# Finding the biaxial strain in the (11-20) plane that gives K3I2Cl (P-3m1) the wanted mean nearest-neighbour distance

The task is to find out at which biaxial strain in the (11-20) plane the mean nearest-neighbour distance of K3I2Cl (P-3m1) equals 3.3656 Å, within 0.0050 Å, using calculations with MACE-MPA-0 in MACE 0.3.16. The available settings are -2.4, -1.2, 0, +1.2 and +2.4 %, and runs can only be done at these values.

For a start, we try 0 %, which gives 3.4123 Å. So far the value is too high. Here some physics helps: stretching a crystal usually moves its atoms apart. Following that, we try -1.2 % and get 3.3681 Å. We have hit the target of 3.3656 Å closely enough, so no more runs are needed. In total the search took two runs.